At what thickness of a hydrogen-capped film with (001) faces does the band gap of Ge (diamond) reach 1.07 eV, within 0.04 eV? Calculations with PBE+D3(BJ) in VASP 6.6.1 answer this. PBEsol was used for the preceding structure relaxation. Calculations can be run at 5.7, 7.1, 8.5 and 9.9 Å and at no other settings.

Starting at 7.1 Å gives a value of 1.49 eV. The value is above the target. A second run at 9.9 Å is needed to find the direction. It gives 1.09 eV. This lies close enough to the target of 1.07 eV. The search stops after two runs.